This brief records a search among 8 films that contain arsenic for an electron affinity of 5.008 eV (tolerance 0.090 eV). Each candidate is calculated in turn with VASP 6.6.1 at the HSE06 level. The geometries were not optimised in these runs but taken from relaxations performed with PBEsol.

The table below lists the band gap of each candidate, taken from previous calculations.

| candidate | crystal structure | film | band gap (eV) |
|---|---|---|---|
| GaIn2As3(100) | I-4m2 | 8.4 Å | 1.6 |
| KSn2AsBr2(11-20) | P-6m2 | 4.2 Å | 1.8 |
| BaZnAsF(100) | P4/nmm | 8.4 Å | 1.8 |
| BaCdAsF(100) | P4/nmm | 6.6 Å | 1.2 |
| Ga4InAs5(100) | I-4 | 13.7 Å | 1.3 |
| Ga5Sb3AsN(100) | – | 8 Å, N at the surface | 1.4 |
| Al4AsP3(010) | Cm | 5.9 Å | 1.0 |
| Al3SbAs2(100) | Imm2 | 6.2 Å | 0.7 |

Among films that contain arsenic, a larger band gap has in earlier results mostly gone together with a smaller electron affinity. The search makes use of this tendency.

The search starts with Ga5Sb3AsN(100), and the result is 3.728 eV. The result is too low, so a crystal with a smaller band gap is taken next: Al4AsP3(010), with a band gap of 1.0 eV. It gives 5.006 eV. This crystal therefore meets the requirement, and the search concludes after two runs.